Screening crystals of space group Pmmm for a target volume per atom

We sought which of 9 crystals of space group Pmmm has a volume per atom of 18.45 Å³, within 0.30 Å³, calculating the volume per atom one candidate at a time with MACE-MPA-0 in MACE 0.3.16. For every candidate, the mean atomic mass was available beforehand and is given below.

\begin{tabular}{lr}
\hline
candidate & mean atomic mass (u) \\
\hline
MnCoPd2 & 82 \\
Al3InN4 & 31 \\
Na3InO2 & 36 \\
HfTiSiSnO8 & 42 \\
Zn2Pb2Te3Se & 126 \\
ZrGeO4 & 38 \\
MnCoNiPt & 92 \\
GaPtRe2 & 159 \\
Hf3WO8 & 71 \\
\hline
\end{tabular}

In earlier results for crystals of space group Pmmm, crystals with a higher mean atomic mass mostly had a larger volume per atom as well, which guides the selection here. We began with Al3InN4, whose volume per atom comes out as 9.71 Å³. As the result is too low, MnCoNiPt was taken next because of its higher mean atomic mass, 92 u, and it gives 12.86 Å³. Being too low, this led us to a candidate with a higher mean atomic mass, namely Zn2Pb2Te3Se (126 u), for which the calculation gives 29.04 Å³. The search therefore concludes without finding a suitable crystal. According to the guiding rule and the values obtained so far, the mean atomic mass of the wanted crystal should lie between 92 u and 126 u, but every untried candidate lies outside this window. The nearest value, 12.86 Å³, was found for MnCoNiPt.